# Search over share of S replaced by Se for a given mean nearest-neighbour distance of MgZn2CdS4 (P3m1)

The question addressed here is which share of S replaced by Se gives MgZn2CdS4 (P3m1) a mean nearest-neighbour distance of 2.3803 Å, to within 0.0060 Å. Runs are carried out with PET-MAD-S 1.6 in UPET. Calculations can be run only at the following settings: 0, 33.3, 66.7, 91.7 and 100 %.

The search begins at 100 %, where the value is 2.4977 Å. Next is 66.7 %, which gives 2.4307 Å. It was chosen because the first run, at an extreme of the range, gave a value above the target, so only one side of the range was left to search. A straight line through the last two runs reaches the target at about 41.7 %. The nearest available setting is 33.3 %, which gives 2.4042 Å. The last two points, joined by a straight line, meet the target at around 3.2 %. Taking the nearest available setting, 0 %, the result is 2.3772 Å. With this the target of 2.3803 Å is met to within tolerance, and no further runs are needed.